## A search over the strain along [0001] under uniaxial stress for the basal-plane Drude plasma energy of Au5Sn (R32)

The aim of this search is to find the strain along [0001] under uniaxial stress at which the basal-plane Drude plasma energy of Au5Sn (R32) reaches 6.38 eV, within 0.01 eV. The question is answered with PBEsol calculations in the unnamed plane-wave code. It should be kept in mind that the runs are restricted to the settings 0, +0.8, +1.6 and +2.4 %.

Starting at +0.8 %, the calculation returns 6.50 eV. With the value above the target and only one run available, it is not clear in which direction to proceed, so the setting is tried at 0 % as well. This gives 6.54 eV.

The last step went in the wrong direction, so the next run is made on the other side, at +1.6 %. It gives 6.39 eV. This result lies close enough to the target, so no further runs are needed.